The aim was to find which of 14 crystals that contain calcium had a volume per atom of 16.451 Å³, within 0.900 Å³. The volume per atom was calculated for one candidate at a time with MACE-MPA-0 in MACE 0.3.16. The table below gives the known mean atomic mass of every candidate.

| candidate | mean atomic mass (u) |
|---|---|
| CaMnPBr (P4/mmm) | 51.47 |
| CaLi4Se2I2 (P4/mmm) | 53.29 |
| KCaHfNbO6 (F-43m) | 44.66 |
| SrCaO4 (I422) | 31.95 |
| SrCa2Te3 (Immm) | 91.76 |
| CaNdMg4 (F-43m) | 46.92 |
| KCaIBr2 (Pmma) | 73.18 |
| Ba2CaOsO6 (Fm-3m) | 60.10 |
| Rb3Ca2Cl7 (I4/mmm) | 48.73 |
| Ba3CaTa2O9 (P-3m1) | 63.86 |
| Ba2SrCaNb2O9 (P-3m1) | 48.81 |
| Ca2Zn3O5 (R3m) | 35.63 |
| CaAlInO4 (R3m) | 35.13 |
| CaNb2PbO6 (P4/mmm) | 52.91 |

Among crystals that contain calcium, a higher mean atomic mass had mostly gone with a larger volume per atom in earlier results. The search used this as a guide, within crystals that contain calcium only. The first candidate was CaLi4Se2I2, with a calculated volume per atom of 27.510 Å³. The result lay above the target. The next candidate, CaAlInO4, had a lower mean atomic mass (35.13 u) and gave 13.014 Å³. The last two results, joined by a straight line, pointed to a mean atomic mass of about 39.44 u. Among the remaining crystals, Ca2Zn3O5 was closest at 35.63 u, giving 14.634 Å³. Below target, so the search moved to a higher mean atomic mass: KCaHfNbO6 (44.66 u) gave 13.571 Å³. For KCaHfNbO6, the value went the wrong way despite the rule of thumb. The mean atomic mass alone did not decide the outcome, and the search went on. Since the value fell short of the target, Ba2SrCaNb2O9 was chosen for its higher mean atomic mass of 48.81 u. Its result was 16.035 Å³. This was the crystal sought, and the search for 16.451 Å³ ended after five runs.